**Finding the strain along [100] under uniaxial stress that gives TaNbBi2O8 (Pm) a chosen minimum direct gap**

My aim was to find the strain along [100] under uniaxial stress for which the minimum direct gap of TaNbBi2O8 (Pm) comes to 2.562 eV with an accuracy of 0.007 eV. I did this with PBEsol in GPAW. I could only run the calculations at -3, -1.5, 0, +1.5 and +3 %.

For a starting point I chose 0 %. This gave 2.486 eV.
Since the result was too low and a single run did not show the direction, I ran a second calculation at −3 %, which gave 2.409 eV.
The straight line through the two most recent points meets the target at about +3.0 %, so I chose +3 % as the nearest possible setting. This gave 2.558 eV.
The result is within the tolerance, which ended the search after three runs.